**Finding the strain along a shortest lattice vector under uniaxial stress that gives WMoS4 (single layer) a target electron affinity**

This page tracks a search for the strain along a shortest lattice vector under uniaxial stress that brings the electron affinity of WMoS4 (single layer) to 4.229 eV within 0.009 eV, with each run done in GPAW at the SCAN level. The geometries were taken from an earlier relaxation with PBE. The settings open to us are -1.5, -0.75, 0, +0.75 and +1.5 %, and no runs are possible in between.

At +0.75 %, the first calculation yields 4.364 eV. The value is too high, and one run cannot show which direction helps, so we add a run at -0.75 %, giving 4.269 eV.

A linear estimate based on the last two runs suggests about -1.38 %, so the next run is at -1.5 %, which comes out at 4.227 eV. The result is within the tolerance, which completes the search after three runs.

For reference, all of these runs are collected here in the order in which they were made.

| strain (%) | electron affinity (eV) |
|---|---|
| 0.75 | 4.364 |
| -0.75 | 4.269 |
| -1.5 | 4.227 |